## Search over biaxial strain in the (010) plane for a target volume per atom in WSiC2 (Pmn2_1)

This entry records the search for the biaxial strain in the (010) plane at which the volume per atom of WSiC2 (Pmn2_1) reaches 11.496 Å³, within 0.020 Å³. Each run is a PET-OMAD-S calculation performed in UPET. Calculations are available only at the following settings: 0, +0.75, +1.5 and +2.25 %.

Starting at +2.25 %, the value obtained is 11.823 Å³.

So far the result is too high. It is known that stretching a crystal usually gives it more volume. The search therefore moves to +1.5 %, which yields 11.727 Å³.

Linear estimation from the two latest results suggests a setting of about -0.30 %. The nearest one available, 0 %, returns 11.502 Å³.

The deviation from the target is within the tolerance, and the search stops here.